For GaInTe2 (P-6m2), a density of 5.51 g/cm³ is wanted, with a tolerance of 0.01 g/cm³. The biaxial strain in the (0001) plane is changed from run to run, and the density is calculated each time with PBE+D3(BJ) in GPAW. Runs are restricted to a fixed set of settings, namely -0.8, 0, +0.8 and +1.6 %.

First, the calculation is run at 0 %, giving 5.63 g/cm³.

So far the result is too high. It is known that stretching a crystal usually lowers its density. Accordingly, +1.6 % is tried next, and 5.51 g/cm³ is obtained.

The result is close enough to the target, 5.51 g/cm³, and no further runs are needed. In total, two runs were made.